Among 15 films that contain oxygen, we seek one with an electron affinity of 4.529 eV, allowing a deviation of 0.200 eV. Each candidate is calculated separately with PBE+D3(BJ), using VASP. The crystal structures used here had already been relaxed with PBEsol before these calculations were run.

Earlier calculations supply the band gap of the candidates, and the table below gathers these values.

```
candidate       crystal structure                     film  band gap (eV)
CO2(0001)                  P3_121                    7.7 Å          5.387
MgSnO3(0001)                  R-3                    9.4 Å          3.072
Sn3PbO8(010)                 Cmmm                   10.3 Å          0.328
CaMgO2(10-10)                R-3m                    5.5 Å          2.154
La2SO2(11-20)               P-3m1                    8.0 Å          2.560
MgGe3SnO8(100)                  –  10 Å, Sn at the surface          3.391
Al2SiGeO7(010)                 Cm                    3.9 Å          1.174
Ag2O(111)                   Pn-3m                    8.2 Å          0.577
SiGeO4(010)                  Cmmm                   12.3 Å          2.223
ZnO(001)                rock salt                   12.8 Å          0.825
LaAgO2(11-20)                R-3m                    7.6 Å          2.527
Ba2PbO4(001)               I4/mmm                    6.6 Å          1.567
SiGeAs2O(010)                  Cc                   12.7 Å          0.870
BeO(001)                 P4_2/mnm                   12.1 Å          5.518
Li3SbO4(100)               I4/mmm                   10.4 Å          1.778
```

In earlier results for films that contain oxygen, a smaller electron affinity mostly appears together with a larger band gap, and the search used this relation to decide which candidates to calculate.

The first candidate is ZnO(001), which gives 4.247 eV.

To bring the value up, the search turns to Ag2O(111), which has a smaller band gap of 0.577 eV. Its result is 4.463 eV.

That result matches the target of 4.529 eV, so this crystal is the one that was sought.